### Selection from crystals that contain germanium on the basis of elastic constant C44

The task is to find which of 12 crystals that contain germanium has an elastic constant C44 of 93.3 GPa, to within 5.0 GPa. The elastic constant C44 is calculated for one candidate at a time with MACE-MPA-0 in MACE. For each candidate, the formation energy from previous calculations is tabulated below.

| candidate | structure | formation energy (eV/atom) |
|---|---|---|
| Ge4TeSe3 | R3m | −0.183 |
| Mn2FeGe | F-43m | −0.096 |
| MnFeGe4 | I422 | −0.044 |
| Ge3Sn7Pb2 | P3m1 | 0.098 |
| V7GeSnC7 | P3m1 | 0.080 |
| SrTi2GeO6 | P4/mmm | −2.686 |
| ZrNiGe2 | P4/nmm | −0.593 |
| Ta3Ni3SiGe2 | P-6 | −0.448 |
| HfGeO4 | I-4m2 | −2.663 |
| HfTa2NbCo6Ge2 | P3m1 | −0.375 |
| Pd5Ge2 | R-3m | −0.404 |
| Si14GePb | P-42m | 0.098 |

Among crystals that contain germanium, a higher formation energy has generally gone with a lower elastic constant C44 in earlier results, and the search is steered accordingly.

1. Starting with MnFeGe4, the elastic constant C44 comes out at 30.6 GPa.
2. Next comes ZrNiGe2, chosen for its lower formation energy of −0.593 eV/atom because the last result was too low, and it yields 93.0 GPa.

That matches the target of 93.3 GPa, so this is the crystal being looked for.